Among 11 crystals that contain cadmium, the target is a maximum zone-centre phonon frequency without LO shift of 417.77 cm⁻¹ to within 20.00 cm⁻¹. Calculations use SevenNet-l3i5 in SevenNet and treat one candidate at a time.

Earlier calculations already provide the bulk modulus for each candidate. These values are:

\begin{tabular}{lrr}
\hline
candidate & structure & bulk modulus (GPa) \\
\hline
CdAg2Pb & Pmm2 & 53 \\
Cd4CF4 & I4/mmm & 81 \\
Ga2CdO4 & Cc & 65 \\
In2CdTe2Se2 & C2 & 22 \\
CdGeAsP & R3m & 46 \\
Li2ZnCdF6 & R3 & 53 \\
ZnCdCu2O4 & P4/mmm & 159 \\
SrCd & CsCl type & 23 \\
Mg2Cd2TeS3 & Pmmm & 65 \\
AlInCdO4 & Imma & 147 \\
CdNi2Si & P6\_3/mmc & 114 \\
\hline
\end{tabular}

Earlier results show a trend for crystals that contain cadmium. Those whose bulk modulus is higher mostly have a higher maximum zone-centre phonon frequency without LO shift, and this guides the selection.

1. The first candidate is In2CdTe2Se2, with a maximum zone-centre phonon frequency without LO shift of 180.73 cm⁻¹.
2. Below target, so the search moves to Cd4CF4, with a higher bulk modulus (81 GPa), and obtains 427.01 cm⁻¹.

This crystal fits the requirement within the tolerance, which completes the search after two runs.